Aim of this experiment: find the biaxial strain in the (001) plane that brings the mean nearest-neighbour distance of Ti2Pd (I4/mmm) to 2.7068 Å (tolerance 0.0006 Å). Method: PBEsol, as implemented in GPAW 26.7.0. In this protocol, the allowed settings are fixed to -1.5, -0.75, 0, +0.75 and +1.5 %. Intermediate settings cannot be run.

Run 1 is made at 0 %. Result: 2.7114 Å.

Known from physics: stretching a crystal usually moves its atoms apart. With the current value too high, the search moves to −1.5 % and obtains 2.7070 Å.

This lies within the tolerance around the target of 2.7068 Å, so the search ends after two runs.